### Matching a wanted mean nearest-neighbour distance within a set of crystals of three elements

The aim is to find, among 12 crystals of three elements, a crystal whose mean nearest-neighbour distance is 2.618 Å to within 0.030 Å. Candidates are calculated one after another using PET-OMAD-S in UPET. For all candidates, the mean atomic mass is available in advance, as follows.

```
candidate         mean atomic mass (u)
HfTi2N3 (Immm)                      53
Al8Cu3Ir (C222)                     50
GaHO2 (Pmn2_1)                      26
W2SeO9 (Cmmm)                       49
Y3ScO6 (R3)                         41
MgHg2S3 (I-4m2)                     87
GaTlSe2 (I4/mcm)                   108
Ta5SbAs3 (Cm)                      139
Sr2Nb2O7 (C2/m)                     43
CuInS2 (P3m1)                       61
LaPb3Te4 (Pm-3m)                   159
Cd4SeS3 (Pm)                        78
```

Among crystals of three elements, a higher mean atomic mass has in earlier results mostly gone together with a larger mean nearest-neighbour distance. The search makes use of this tendency.

The first result, for Y3ScO6, is 2.156 Å. The last value being too low, MgHg2S3 follows, with a higher mean atomic mass of 87 u. It returns 2.494 Å. On a linear estimate from the last two results, a mean atomic mass of roughly 104 u is required. The nearest remaining candidate is GaTlSe2, at 108 u, which yields 2.629 Å. With this result inside the tolerance, the crystal is identified and the search stops.